Task: find the strain along [0001] under uniaxial stress at which the minimum direct gap of Ga5InAsP5 (P3m1) reaches 0.779 eV, within 0.010 eV. Calculations use PBE in ABINIT. The calculations cover -1, 0, +1 and +2 %. No other settings are available.

Run 1 at 0 % gives 0.710 eV. Too low. The direction is not yet known. A probe at +2 % gives 0.536 eV. A straight line through the last two runs reaches the target at about −0.8 %. The nearest available setting is −1 %. It gives 0.781 eV. This is within the tolerance. The search ends after three runs.

The runs above are summarized in the table below, oldest first.

```
strain (%),minimum direct gap (eV)
0,0.710
2,0.536
-1,0.781
```